# The elastic constant C33 of crystals of space group P4/mmm: a search for a target value

The task is to find, among 10 crystals of space group P4/mmm, one whose elastic constant C33 equals 103.61 GPa within 10.00 GPa. Calculations with MACE-MPA-0 in MACE are done one candidate at a time.

The volume per atom of each candidate is known from earlier calculations. The values are listed below.

```
candidate   volume per atom (Å³)
Ba2Zr3SnO9                  15.2
Al4CuAg                     18.4
TaNbN2                      11.0
RbRu2BiO6                   12.8
FePd6Pt                     15.1
TiFePd6                     15.0
Ba2AlSbO6                   13.4
Pt6PbSb                     17.4
Sr2ZrHfO6                   14.5
CoNi2PtMo4                  13.6
```

Earlier results suggest a rule that holds for crystals of space group P4/mmm. Where the volume per atom is larger, the elastic constant C33 is mostly lower. We follow this rule in choosing candidates.

The search starts with RbRu2BiO6, which gives 311.14 GPa. This is too high. The next candidate should have a larger volume per atom. We take Pt6PbSb, with a volume per atom of 17.4 Å³. It gives 224.05 GPa. Too high. We move to a larger volume per atom and select Al4CuAg, with 18.4 Å³. There the value is 73.72 GPa. The search ends here without a match. The results so far, together with the rule that guided the search, place the wanted crystal at a volume per atom between 17.4 Å³ and 18.4 Å³. None of the untried candidates lies in that range. The closest result was that of Al4CuAg, at 73.72 GPa.